We have 14 crystals of space group P3m1 that contain arsenic. We want one with a density of 4.7 g/cm³, give or take 0.1 g/cm³. Each candidate is calculated in turn with LAK in VASP.

The table gives the known mean atomic mass of each candidate:

```
candidate  mean atomic mass (u)
AlIn2AsP2                 65.58
AlGaInAs3                 72.72
AlWAsC                    74.44
AlBAsN                    31.68
AlInAsP                   61.92
In3As2P                   87.55
Al2InAs3                  65.59
Al3AsN2                   30.65
In2AsN                    79.64
Al2GaAs3                  58.08
In2AsP                    83.88
Ga2AsN                    57.09
Al2InAsP2                 50.94
AlInAs2                   72.91
```

The trend holds within crystals of space group P3m1 that contain arsenic. Earlier results link a higher mean atomic mass to a higher density in most cases. So the mean atomic mass guides the choice.

We start with In3As2P. The result is 5.0 g/cm³. The result is too high. In2AsP has a lower mean atomic mass, namely 83.88 u. It comes out at 4.9 g/cm³. The linear estimate from the last two results is a mean atomic mass of about 76.54 u. Among the remaining candidates, AlWAsC is nearest, with 74.44 u. The result is 7.5 g/cm³. This goes against the rule of thumb: AlWAsC lies further from the target. The mean atomic mass alone does not decide the outcome. We go on. We are above the target. We pick a crystal with a lower mean atomic mass. That is Al3AsN2, with 30.65 u, and it gives 3.6 g/cm³. The result is too low. Al2InAsP2 has a higher mean atomic mass, namely 50.94 u. It comes out at 3.6 g/cm³. The last result is too low. So the next candidate has a higher mean atomic mass: AlGaInAs3, at 72.72 u. It gives 4.7 g/cm³. That crystal meets the target of 4.7 g/cm³. The search ends after six runs.